### Finding the share of O replaced by S that gives RbHf2AlO6 (P4/mmm) a set density

Which share of O replaced by S gives RbHf2AlO6 (P4/mmm) a density of 4.4 g/cm³, within 0.1 g/cm³? Each run is a SevenNet-l3i5+D3(BJ) calculation in SevenNet 0.13.0. Only the settings 0, 16.7, 66.7, 83.3 and 100 % are open for runs.

Initial setting 66.7 % gives 5.1 g/cm³.

This is too high, but one point gives no direction. Trying 16.7 %, which gives 5.9 g/cm³.

That went the wrong way. Trying 100 % instead gives 4.4 g/cm³.

That lies close enough to the target of 4.4 g/cm³, and the search stops here after three runs.

Each run from the text above is listed below in the sequence in which it was done.

```
share replaced (%)	density (g/cm³)
66.7	5.1
16.7	5.9
100	4.4
```